Which of the crystals that contain gallium has the wanted band gap

This entry searches 12 crystals that contain gallium for one with a band gap of 1.512 eV, within 0.100 eV. Each candidate is calculated in turn with DD-PBE0 in VASP. Each crystal structure had first been relaxed with r2SCAN, and these calculations build on that. Below is the mean atomic mass of each candidate, known beforehand.

| candidate | structure | mean atomic mass (u) |
|---|---|---|
| GaAlAs2 | Pmn2_1 | 61.6 |
| Al2Ga2SbP3 | Amm2 | 51.0 |
| GaAlP2 | Pmn2_1 | 39.7 |
| Ga2TeS2 | I4_1md | 66.2 |
| Ga4Te2SeS3 | Cm | 70.9 |
| Al4GaN5 | I-4 | 24.8 |
| GaSb | zinc blende | 95.7 |
| Ga2SbP | P-4m2 | 73.0 |
| Al4GaSb5 | I-4 | 78.6 |
| Al4GaP5 | I-4 | 33.3 |
| GaP | zinc blende | 50.3 |
| Al4GaAs5 | I-4 | 55.2 |

The choice here is guided by earlier results for crystals that contain gallium, where a higher mean atomic mass has mostly come with a smaller band gap. First up is Al4GaP5, with a result of 2.304 eV. Too high. Moving to a higher mean atomic mass, the next choice is GaP (50.3 u), which yields 2.147 eV. Since the result is above the target, a crystal with a higher mean atomic mass comes next. GaAlAs2, at 61.6 u, gives 1.659 eV. The last two results, joined by a straight line, suggest a mean atomic mass of about 65.0 u. Next is therefore Ga2TeS2, at 66.2 u, the nearest remaining candidate, giving 3.106 eV. This does not follow the rule of thumb: Ga2TeS2 moves away from the target. Other factors besides the mean atomic mass play a part, so more candidates are tried. Since the result is above the target, a crystal with a higher mean atomic mass comes next. GaSb, at 95.7 u, gives 0.341 eV. From a straight line through the last two points, the target corresponds to a mean atomic mass of roughly 83.2 u. Among the remaining crystals, Al4GaSb5 with 78.6 u comes closest. It gives 1.543 eV. That is close enough to 1.512 eV, which makes this the crystal the search was after.